We want to find the strain along [110] under uniaxial stress at which GaIn7Sb8 (P-4m2) has a uniaxial stress of -0.3 GPa, allowing 0.1 GPa either way. Each run is a calculation with r2SCAN in VASP 6.6.1. Runs are available at -1.6, -0.8, +0.8 and +1.6 % and at no other settings.

Starting at -1.6 %, the calculation returns -0.6 GPa. The value so far is too low. We know that more stretching needs more tensile stress, so the next setting to try is -0.8 %. It gives -0.3 GPa. That is within the tolerance, and no further runs are needed.